The question addressed here is which biaxial strain in the (001) plane yields a volume per atom of 26.987 Å³ for Al2SbAs (P-4m2), within 0.030 Å³. It is answered by PET-OMat-S calculations in UPET. Runs are possible at -0.75, 0, +0.75 and +1.5 % only, and no other settings were considered.

The initial run is performed at 0 % and gives 26.764 Å³.

It is known that stretching a crystal usually gives it more volume. With the value so far too low, +1.5 % was therefore calculated next, giving 27.168 Å³.

A straight line through the last two results reaches the target at about +0.83 %. The nearest available setting, +0.75 %, gives 26.970 Å³.

This is within the tolerance of the target, 26.987 Å³, and the search was ended after three runs.

The runs are summarized below in chronological order.

| strain (%) | volume per atom (Å³) |
|---|---|
| 0 | 26.764 |
| 1.5 | 27.168 |
| 0.75 | 26.970 |